Among 12 crystals that contain indium, a crystal with a volume per atom of 13.0 Å³, within 0.5 Å³, was sought. Candidates were calculated one after another with GFN1-xTB in tblite. Each candidate was listed with its mean atomic mass, which was known beforehand.

| candidate | structure | mean atomic mass (u) |
|---|---|---|
| Y2Ga9InN12 | P1 | 45.3 |
| GaInAsP | P3m1 | 72.6 |
| AlGaIn2P4 | P-4m2 | 56.3 |
| Al3In2As5 | R3m | 68.5 |
| AlGa2InAs4 | R3m | 72.6 |
| AlGa2InAs2P2 | Pm | 61.6 |
| InAs | wurtzite | 94.9 |
| In3AsP2 | Cc | 80.2 |
| Ga3In4AsN6 | R3m | 59.1 |
| Ga2In2As3P | R3m | 78.1 |
| In8As7P | I-42m | 92.1 |
| Al4InAs4N | R3m | 53.6 |

Earlier results for crystals that contain indium had shown that those with a higher mean atomic mass mostly had a larger volume per atom. This guided the choice of candidates.

In8As7P was calculated first and gave 27.9 Å³. The result exceeded the target, and Y2Ga9InN12, whose mean atomic mass was 45.3 u, was chosen for its lower mean atomic mass. It gave 12.7 Å³. The result matched the target of 13.0 Å³ within the tolerance, so this crystal was the one sought.